# Selection by transverse speed of sound from crystals of two elements

This section searches 10 crystals of two elements for a transverse speed of sound of 3.200 km/s ± 0.080 km/s. Calculations use PET-OMat-S in UPET 0.3.1, one candidate at a time.

Values of the volume per atom, known from earlier calculations, are:

| candidate | structure | volume per atom (Å³) |
|---|---|---|
| Cu3Ru | Cmmm | 12.46 |
| HgTe | rock salt | 29.07 |
| YbPt5 | P6/mmm | 18.23 |
| Co2Rh | CdI2 type | 12.20 |
| PdPt | P4/mmm | 15.39 |
| ZrHf3 | P-6m2 | 22.65 |
| NiPd | WC type | 13.31 |
| Ge5C3 | P-43m | 14.71 |
| MgPd3 | Cu3Au type | 15.62 |
| Cr7W | P2/m | 12.27 |

Trend used for selection, valid for crystals of two elements: a larger volume per atom usually goes with a lower transverse speed of sound, according to earlier results.

First calculated: MgPd3, with a transverse speed of sound of 1.823 km/s. Below target. A candidate with a smaller volume per atom is taken: Co2Rh, volume per atom = 12.20 Å³, giving 3.231 km/s. With 3.231 km/s, Co2Rh meets the target of 3.200 km/s after two runs.